**Finding the biaxial strain in the (0001) plane that gives LaGa2 (P6/mmm) the wanted volume per atom**

Using PBEsol in GPAW 26.7.0, we look for the biaxial strain in the (0001) plane at which the volume per atom of LaGa2 (P6/mmm) equals 23.472 Å³ to within 0.040 Å³. Keep in mind that calculations are available only at -1.5, -0.75, 0, +0.75 and +1.5 %, so the answer has to be one of these settings.

The calculation at 0 % comes out at 23.265 Å³. So far the result is too low. Recall that stretching a crystal usually gives it more volume. Following that, we try +1.5 % next and obtain 23.687 Å³. Drawing a straight line through the last two results, we expect the target at about +0.74 %. The nearest setting we can use is +0.75 %, and it gives 23.477 Å³. The target is met within the tolerance, and the search is complete.